Among 12 phosphorus vacancies, one with a defect formation energy of 3.409 eV is wanted, to within 0.090 eV. The defect formation energy is obtained for each candidate in turn with SevenNet-0+D3(BJ), using SevenNet 0.13.0.

For each candidate, the maximum shift of a host atom is already known from previous calculations and is tabulated below.

```
candidate,crystal structure,defect,max. shift of a host atom (Å)
GaInAsP,R3m,"P vacancy, cell of 27 atoms",0.49
Al2Ga4InP7,R3m,"P vacancy (site 1 of 7), cell of 41 atoms",1.23
AlGaInP3,Cm,"P vacancy (next to 1 Al, 1 Ga and 2 In), +1.6% biaxial strain in the (100) plane, cell of 35 atoms",0.47
AlGaPN,P3m1,"P vacancy (next to 1 Al and 3 Ga), −1% biaxial strain in the (0001) plane, cell of 31 atoms",0.44
Al5As3P2,R3m,"P vacancy (site 1 of 2), cell of 39 atoms",0.81
In2AsP,P3m1,"P vacancy, cell of 35 atoms",0.48
Al2SbP,R3m,"P vacancy, cell of 27 atoms",1.51
AlGaIn2AsP3,Amm2,"P vacancy (next to 1 Al, 1 Ga and 2 In), cell of 31 atoms",0.53
Al2GaIn2P5,Pm,"P vacancy (site 8 of 10), cell of 39 atoms",0.67
Al2GaP3,P3m1,"P vacancy (next to 3 Al and 1 Ga), cell of 23 atoms",0.71
Al5GaP6,C222,"P vacancy (next to 3 Al and 1 Ga), cell of 23 atoms",0.52
Li2TaPO6,R3,"P vacancy, cell of 39 atoms",0.86
```

Earlier results for phosphorus vacancies show that those with a larger maximum shift of a host atom mostly have a higher defect formation energy. This trend, which holds for phosphorus vacancies, guides the choice of candidates.

Beginning with the P vacancy in Li2TaPO6, the result is 13.704 eV. This is too high, so the next candidate has a smaller maximum shift of a host atom: the P vacancy in AlGaPN, with 0.44 Å. It gives 0.617 eV. On a straight line through the two latest results, the target corresponds to a maximum shift of a host atom of about 0.53 Å. Among the remaining candidates the P vacancy in AlGaIn2AsP3 is nearest, with 0.53 Å. Its value is 2.305 eV. The value is too low. A crystal with a larger maximum shift of a host atom is taken next, the P vacancy in Al2GaIn2P5 (0.67 Å), and gives 2.473 eV. The result is below the target, which points to a crystal with a larger maximum shift of a host atom. The P vacancy in Al5As3P2, whose maximum shift of a host atom is 0.81 Å, gives 3.736 eV. A straight line through the last two results puts the target at a maximum shift of a host atom of about 0.77 Å. Of the candidates left, the P vacancy in Al2GaP3 comes closest (0.71 Å), and it gives 3.407 eV. This is the crystal sought, as its value is close enough to 3.409 eV.